The target is a Debye temperature of 610.93 K, with a tolerance of 10.00 K, among 12 crystals that contain calcium. Each candidate is calculated separately with PBEsol in VASP.

The mean atomic mass is already known for every candidate and is listed below.

```
candidate          mean atomic mass (u)
CaPb3Te4 (Pm-3m)                  146.5
Ca2ZnN2 (I4/mmm)                   34.7
CaCS3 (R-3c)                       29.7
CaGaSnH (P3m1)                     57.4
CaH2 (Pnma)                        14.0
Ca2BrCl3 (Pm)                      44.4
SrCa2Te3 (P-3m1)                   91.8
Ca3VSe4 (Pm-3m)                    60.9
SrCa3O4 (Pm-3m)                    34.0
Ca3Al2Si2 (Immm)                   32.9
SrCaMg4Sb4 (C2/m)                  71.2
CaTiO3 (R-3)                       27.2
```

Earlier results for crystals that contain calcium show that those with a higher mean atomic mass mostly have a lower Debye temperature. That guides the choice of the next candidate.

The search begins with CaTiO3, which gives 595.77 K. Since the value falls short, a candidate with a lower mean atomic mass comes next. That is CaH2 (14.0 u), which gives 605.83 K. With this result inside the tolerance, the search is complete after two runs.